Finding the biaxial strain in the (001) plane that gives Ti2V2CN (C2/m) a chosen density

At which biaxial strain in the (001) plane does the density of Ti2V2CN (C2/m) reach 5.46 g/cm³, within 0.01 g/cm³? This section answers the question with PET-OMAD-S calculations in UPET 0.3.1. Keep in mind that the settings are fixed in advance. Only -0.5, 0, +0.5 and +1 % can be used.

The search begins with a run at +0.5 %, which gives 5.39 g/cm³. At this point the value is too low. It is known that stretching a crystal usually lowers its density, so the search moves to -0.5 %. The result there is 5.46 g/cm³. This is within the tolerance, so the search ends after two runs.